## A wanted maximum zone-centre phonon frequency without LO shift within a set of crystals of the CsCl type

Using Quantum ESPRESSO with PBEsol, we calculate the maximum zone-centre phonon frequency without LO shift of one candidate at a time until one of the 12 crystals of the CsCl type comes within 9.00 cm⁻¹ of 40.14 cm⁻¹. From earlier calculations we already know the volume per atom of every candidate. These values are collected in the following table.

```
candidate  volume per atom (Å³)
LaBe                     22.394
TlI                      35.219
CaTl                     27.734
AgF                      12.918
FeNi                     11.059
CsCl                     33.536
ZnPd                     13.677
TaNb                     17.555
YIr                      19.376
VCr                      11.908
MnSi                     10.586
TiNi                     13.085
```

For crystals of the CsCl type, earlier results give a useful rule: the volume per atom and the maximum zone-centre phonon frequency without LO shift mostly move in opposite directions, so a larger volume per atom points to a lower maximum zone-centre phonon frequency without LO shift. We let this guide the search.

We begin with TiNi, which gives 213.69 cm⁻¹. Since we are above the target, we move to a larger volume per atom. The candidate is CaTl (27.734 Å³), and it gives 134.99 cm⁻¹. To bring the result down, we pick a crystal with a larger volume per atom, namely TlI at 35.219 Å³. The calculation gives 35.09 cm⁻¹. This crystal meets the target of 40.14 cm⁻¹ within the tolerance, so it is the one we were looking for. The search took three runs.